**Selecting from crystals with the rock-salt structure by elastic constant C12**

This record asks which of 16 crystals with the rock-salt structure has an elastic constant C12 of 74.9 GPa, to within 4.0 GPa. The elastic constant C12 is calculated for one candidate at a time with PW91 in SIESTA 5.4.2.

The table below lists the volume per atom of each candidate, taken from earlier calculations.

```
candidate  volume per atom (Å³)
PbSe                     30.482
NbC                      11.332
CdSe                     23.617
LaS                      25.770
YS                       21.172
MgTe                     27.107
CsF                      27.751
SnO                      16.987
LaP                      27.900
CdO                      13.576
KF                       19.722
ZrSi                     19.758
LaO                      17.317
ZrAs                     20.652
MgSe                     21.237
TiN                       9.645
```

Among crystals with the rock-salt structure, a larger volume per atom has mostly gone with a lower elastic constant C12 in earlier results. The search used this as a guide.

A first calculation for PbSe returns 11.2 GPa. To bring the value up, a candidate with a smaller volume per atom is needed. KF, whose volume per atom is 19.722 Å³, gives 13.2 GPa. With the result too low, the next choice is TiN, which has a smaller volume per atom (9.645 Å³). The calculation gives 127.0 GPa. On a linear estimate the target corresponds to a volume per atom of about 14.258 Å³. Among those left, CdO lies closest with 13.576 Å³. Its result is 96.8 GPa. Taking the last two results as points on a straight line places the target at a volume per atom near 16.427 Å³. With 16.987 Å³, SnO is the nearest remaining candidate. It gives 68.8 GPa. The search ended without a match. On the results gathered and the rule that guided the search, the wanted crystal should have a volume per atom between 13.576 Å³ and 16.987 Å³, but none of the untried candidates falls in that range. The closest result was that of SnO, at 68.8 GPa.